### On the biaxial strain in the (001) plane required for a given minimum direct gap of HfSi4GeN8 (I-4)

The question is at which biaxial strain in the (001) plane the minimum direct gap of HfSi4GeN8 (I-4) reaches 2.557 eV, within 0.005 eV. I approached it with PBE calculations in VASP. Calculations can only be run at the following settings: -4.5, -3, -1.5 and 0 %.

At 0 %, the calculation gives 2.391 eV. Since the starting point was an extreme setting and the result was too low, the search can only move in one direction. The next candidate is -1.5 %, and it yields 2.491 eV. Linearly, the target would be reached at about -2.5 %. The nearest setting available is -3 %, and it yields 2.543 eV. Still short of the target, though moving the right way. A run further along, at -4.5 %, gave 2.569 eV. The search ends without a suitable setting. The target of 2.557 eV lies between the results for -4.5 % and -3 %, which are neighbouring settings, but neither result falls within the tolerance. The closer of the two is -4.5 %, with 2.569 eV. A linear interpolation between the two results reaches the target at roughly -3.8 %.